We want the biaxial strain in its plane that brings the band gap of Ge2Sn2Se5S3 (single layer) to 0.522 eV, to within 0.010 eV. Calculations with PBE in GPAW are used to find it. The geometries used here come from an earlier relaxation with PBEsol. The available settings are -2.4, -1.2, 0, +1.2 and +2.4 %. Calculations at any other setting cannot be requested.

The first run, at -2.4 %, gives 0.293 eV.
Since the first run already sat at one end of the range and fell short, the search can only continue in one direction. The next run uses -1.2 % and returns 0.378 eV.
Drawing a straight line through the last two results, we expect the target near +0.8 %. We run the closest available setting, +1.2 %, and get 0.529 eV.
With that, the target is reached within the tolerance and the workflow stops.